# Ti3Nb2C2N3 (Imm2): share of Ti replaced by Hf required for a target density

For Ti3Nb2C2N3 (Imm2), the aim is a density of 7.9 g/cm³, within 0.2 g/cm³, by adjusting the share of Ti replaced by Hf. Each run is calculated with PET-OMat-S in UPET 0.3.1. Runs could be performed at 0, 33.3, 66.7 and 100 % and at no other settings.

The first run, at 66.7 %, gives 9.7 g/cm³.

The value exceeds the target, and the way to go is not yet known. A run at 0 % gives 6.3 g/cm³.

A straight line through the last two runs reaches the target at about 31 %. The nearest available setting, 33.3 %, gives 8.0 g/cm³.

This is close enough to the target, and three runs suffice.